**Finding a target effective electron mass among crystals of three elements**

The aim is to find, among 8 crystals of three elements, one with an effective electron mass of 0.143 mₑ (tolerance 0.010 mₑ). Each candidate is calculated in turn with PBE+D4 in CP2K. The input structures are PBE+D3(BJ)-relaxed.

For reference, here is the minimum direct gap of every candidate, taken from earlier calculations:

| candidate | structure | minimum direct gap (eV) |
|---|---|---|
| GaIn3Se4 | Cm | 0.3 |
| B4PN3 | Pmm2 | 1.3 |
| AlB5N6 | R32 | 3.7 |
| As4Se3S3 | Cm | 0.9 |
| In3Se2S | Cm | 0.4 |
| MgZnBr4 | P2/m | 3.4 |
| Ga4TeSe3 | P3m1 | 0.4 |
| Al2PN | P-6m2 | 0.7 |

In crystals of three elements, the minimum direct gap and effective electron mass have mostly moved together in earlier results: a larger minimum direct gap, a larger effective electron mass. That is used to pick the next candidate.

I started with Ga4TeSe3. Result: 0.081 mₑ.

That is below target. Next is Al2PN, with a larger minimum direct gap of 0.7 eV. Result: 0.139 mₑ.

This crystal meets the target within the tolerance. Total: two runs.